### Worked exercise: finding the biaxial strain in the (11-20) plane that gives Mg2TeS (P3m1) a chosen mean nearest-neighbour distance

Problem: at which biaxial strain in the (11-20) plane does the mean nearest-neighbour distance of Mg2TeS (P3m1) reach 2.58 Å, within 0.01 Å? We answer this with calculations using PBE in Quantum ESPRESSO. The allowed settings are -2.4, -1.2, 0, +1.2 and +2.4 %, and no others.

The first run is at −1.2 %. It gives 2.54 Å. We have a value that is too low. It is known that stretching a crystal usually moves its atoms apart. That points the search toward +1.2 %. With +1.2 % we obtain 2.56 Å.

The linear estimate is +3.6 %. Of the available settings, +2.4 % is nearest. It yields 2.58 Å. The result at +2.4 %, 2.58 Å, is close enough to 2.58 Å. We stop after three runs.